Which of 12 chlorine-doped crystals that contain nitrogen has a change in volume per atom of 3.2 %, within 0.2 %? We calculate the change in volume per atom with PBEsol in VASP, one candidate at a time. The table lists the distance to the site's neighbours of every candidate, taken from earlier calculations.

| candidate | crystal structure | defect | mean distance to neighbours (Å) |
|---|---|---|---|
| SiGeN2O | Cm | Cl-doped, cell of 30 atoms | 2.248 |
| TaWMoN3 | P3m1 | Cl-doped, cell of 24 atoms | 2.412 |
| Zr2SN2 | P6_3/mmc | Cl-doped, cell of 30 atoms | 2.990 |
| TaWN2 | Pmm2 | Cl-doped, cell of 32 atoms | 2.349 |
| Si2N2O | Cmc2_1 | Cl-doped, cell of 30 atoms | 2.212 |
| NbW2CN2 | P-6m2 | Cl-doped, cell of 24 atoms | 2.328 |
| ZrTiCN | P4mm | Cl-doped, cell of 32 atoms | 2.448 |
| Zr2HfTiN4 | P2/m | Cl-doped, cell of 32 atoms | 2.463 |
| BN | zinc blende | Cl-doped, cell of 32 atoms | 1.985 |
| NbN | NiAs type | Cl-doped, cell of 36 atoms | 2.350 |
| TiN | NiAs type | Cl-doped, cell of 36 atoms | 2.289 |
| HfTiN2 | P4/mmm | Cl-doped, +2% biaxial strain in the (001) plane, cell of 32 atoms | 2.428 |

Among chlorine-doped crystals that contain nitrogen, a larger distance to the site's neighbours mostly goes with a smaller change in volume per atom, according to earlier results. This guides our next pick. Our first choice, Cl-doped TaWMoN3, yields 5.0 %. The value is too high. Next comes Cl-doped Zr2HfTiN4, whose distance to the site's neighbours of 2.463 Å is larger, and it gives 3.1 %. This is the crystal we are looking for, so the search stops here.